Which of 11 films that contain scandium has a minimum direct gap of 2.3 eV, within 0.1 eV? Candidates are calculated one after another with PBEsol, run in VASP. Earlier calculations give the following values of mean nearest-neighbour distance for the candidates.

```
candidate	crystal structure	film	mean nearest-neighbour distance (Å)
LiScO2(001)	P4_12_12	6.6 Å	1.903
Sc2GaInO6(10-10)	P-3m1	8.7 Å	2.027
ScAl2Ga3N6(10-10)	P31m	9.7 Å	1.879
YSc2In3N6(100)	C2/m	7.0 Å	2.250
Sc3InN4(010)	C2/m	6.4 Å	2.081
Sc2AlGaN4(11-20)	P3m1	8.3 Å	1.936
Sc4InN5(110)	I4/mmm	4.5 Å	2.138
YScInN3(010)	Imm2	7.0 Å	2.275
Sc3In2N5(010)	Immm	6.9 Å	2.233
Sc3Al2N5(010)	Immm	8.8 Å	2.103
Sc2Al3InN6(10-10)	P31m	4.9 Å	1.900
```

Previous results for films that contain scandium indicate that a larger mean nearest-neighbour distance mostly comes with a smaller minimum direct gap. Candidates were chosen with this in mind. A first calculation, for Sc2AlGaN4(11-20), gives 2.1 eV. To bring the result up, Sc2Al3InN6(10-10) is calculated next, with a smaller mean nearest-neighbour distance of 1.900 Å. It gives 1.6 eV. Against the rule of thumb, Sc2Al3InN6(10-10) moved the result away from the target. Clearly the mean nearest-neighbour distance is not the only factor, and the search goes on. Since the last value falls short of the target, a candidate with a smaller mean nearest-neighbour distance is chosen. ScAl2Ga3N6(10-10) (1.879 Å) gives 2.3 eV. The target of 2.3 eV is met by this crystal. The search is complete after three runs.